Matching a wanted formation energy within crystals of space group R3m

Among 13 crystals of space group R3m, one with a formation energy of −0.81 eV/atom, within 0.10 eV/atom, is sought. Calculations use SevenNet-0 in SevenNet, for one candidate at a time.

For each candidate, the volume per atom is known from earlier work. The table collects these results.

| candidate | volume per atom (Å³) |
|---|---|
| Cs2Ba3Sr3 | 64.034 |
| MgAlGaO4 | 10.533 |
| GaIn6As7 | 28.808 |
| MgCdTeS | 29.748 |
| Hf2NiPtGe2 | 18.154 |
| AlGaSbP | 25.303 |
| TaNbSiC | 14.239 |
| Ge9Sn | 25.010 |
| Si5Ge2Pb | 23.584 |
| Ga6BiPO14 | 12.105 |
| AlInCdO4 | 12.736 |
| MgZnIN | 18.006 |
| BaHfO2F2 | 14.857 |

Earlier work on crystals of space group R3m shows a trend. A larger volume per atom mostly comes with a higher formation energy. The next candidate is chosen with this in mind.

For MgAlGaO4, the first candidate, the formation energy is −2.42 eV/atom.

The value falls short of the target. A larger volume per atom is called for. MgCdTeS has 29.748 Å³ and gives −0.80 eV/atom.

This is the answer. MgCdTeS reaches −0.80 eV/atom and meets the target after two runs.